Exercise: at which biaxial strain in the (0001) plane does the in-plane stress of Hf2Ti3C5 (R-3m) reach -2.5 GPa, within 0.5 GPa? We answer this with PET-MAD-S 1.6 calculations in UPET. Consider only -1, -0.5, +0.5 and +1 %, since runs at any other setting are not possible here.

The first run, at +1 %, gives 5.2 GPa. The value so far is too high. Since more stretching needs more tensile stress, the next setting is +0.5 %. It gives 2.6 GPa.

From the last two runs, a linear estimate gives -0.48 %. The run at the nearest setting, -0.5 %, yields -2.7 GPa. The result is within the tolerance of the target value, so no further run is needed. The search took three runs.